# Search over biaxial strain in the (0001) plane for a chosen mean nearest-neighbour distance of MnBe3Au3Hg (R3)

Which biaxial strain in the (0001) plane brings the mean nearest-neighbour distance of MnBe3Au3Hg (R3) to 2.464 Å, give or take 0.001 Å? The answer comes from PET-OMat-S calculations in UPET. No values are stored for settings other than -1.5, 0, +1.5 and +3 %.

First, at 0 %: 2.459 Å. It is known that stretching a crystal usually moves its atoms apart. With the current value too low, the next setting is +3 %, and it gives 2.466 Å. A straight line through the last two runs reaches the target at about +2.1 %. The nearest available setting is +1.5 %, which gives 2.464 Å. With the target of 2.464 Å met within the tolerance, the search ends.